## Selecting among crystals that contain aluminium a crystal with a chosen elastic constant C11

The task is to find, among 16 crystals that contain aluminium, a crystal whose elastic constant C11 is 337.47 GPa, allowing a deviation of 10.00 GPa. We calculate the candidates one after another with SevenNet-l3i5 in SevenNet 0.13.0. For each candidate, the volume per atom is known from earlier calculations and is shown below.

```
candidate            volume per atom (Å³)
AlGa3As2P2 (P-4m2)                   22.2
Nb2AlCN2 (I4mm)                      10.5
Lu2ScAlO6 (R3)                       11.9
AlAgTeS (R3m)                        21.3
TaAlN2 (P-3m1)                        9.8
Al4CoIr2 (R-3m)                      14.7
Sc3AlO6 (R32)                        11.1
CaAl2 (cubic Laves)                  21.5
AlGaCdTe4 (I-4)                      33.9
Hf4AlGeC2 (P-6m2)                    16.5
Al2BiP (R-3m)                        21.4
TiAlCo8W2 (P3m1)                     12.0
AlGa4InAs6 (P3m1)                    24.8
Mg3Al2S6 (R3)                        23.6
AlIr (CsCl type)                     13.7
AlGa3Sb3P (P3m1)                     27.3
```

For crystals that contain aluminium, earlier results suggest a simple rule: where the volume per atom is larger, the elastic constant C11 is mostly lower. We let this rule guide the search.

We begin with AlGa4InAs6. Its elastic constant C11 comes out as 93.21 GPa. The result lies below the target. We therefore turn to AlIr, which has a smaller volume per atom of 13.7 Å³, and obtain 253.10 GPa. Because this is too low, the next run is for TaAlN2, a crystal with a smaller volume per atom (9.8 Å³). It yields 583.50 GPa. A straight line through the last two results places the target at a volume per atom of about 12.7 Å³. Of the remaining candidates, TiAlCo8W2 comes nearest, with 12.0 Å³, and it gives 338.76 GPa. Its value matches the target of 337.47 GPa within the tolerance, so this crystal is the one we sought.